**Ge3N4 (P6_3/m): adjusting biaxial strain in the (0001) plane to reach a set band gap**

Task: find the biaxial strain in the (0001) plane at which the band gap of Ge3N4 (P6_3/m) reaches 2.55 eV, within 0.06 eV. Calculations with HSE06@PBE in GPAW 26.7.0 answer this. These calculations used structures already relaxed with PBE. At 0, +1, +2 and +3 % a run is possible, and at no other setting.

The first run, at 0 %, gives 3.26 eV.

Already at an end of the range, the first run gave a value that is too high. That leaves settings on one side only. Next is +2 %, which gives 2.73 eV.

Drawing a straight line through the last two results puts the target at about +2.7 %. The run at +3 %, the nearest setting, gives 2.44 eV.

With +2 % and +3 % adjacent and the target of 2.55 eV between their results, the search can go no further. Each misses the tolerance. The closer one is +3 %, giving 2.44 eV. A line through both results meets the target at about +2.6 %.